## Finding the pressure that gives ScInN2 (R-3m) its target density

At which pressure does the density of ScInN2 (R-3m) hit 6.691 g/cm³, within 0.010 g/cm³? We find out by running r2SCAN calculations in the unnamed code. The settings available for runs are 0, 2, 4, 6 and 8 GPa, and only those.

The first run, at 2 GPa, gives 6.563 g/cm³. So far the result is too low. We know that pressure raises the density, so that points to 4 GPa as the next setting. It gives 6.625 g/cm³. The straight line through the two most recent runs hits the target around 6.1 GPa. At 6 GPa, the nearest available setting, we get 6.686 g/cm³. That result is within the tolerance, which wraps up the search after three runs.